Aim of this experiment: find the share of Al replaced by In that brings the maximum zone-centre vibration frequency of Al3GaO6 (R3) to 609 cm⁻¹ (tolerance 6 cm⁻¹). Method: PBEsol, as implemented in VASP. The runs can only be carried out at the following settings: 0, 33.3, 66.7 and 100 %.

Run 1 is made at 33.3 %. Result: 678 cm⁻¹. Too high. To learn the direction, we make a second run at 0 %, which yields 718 cm⁻¹. A straight line through the two latest points gives about 91 %. We run the nearest available setting, 100 %, and get 608 cm⁻¹. Since this value is within the tolerance, we stop here, after three runs.

For reference, all runs are collected in the following table in the order they were carried out.

| share replaced (%) | max. vibration at Γ (cm⁻¹) |
|---|---|
| 33.3 | 678 |
| 0 | 718 |
| 100 | 608 |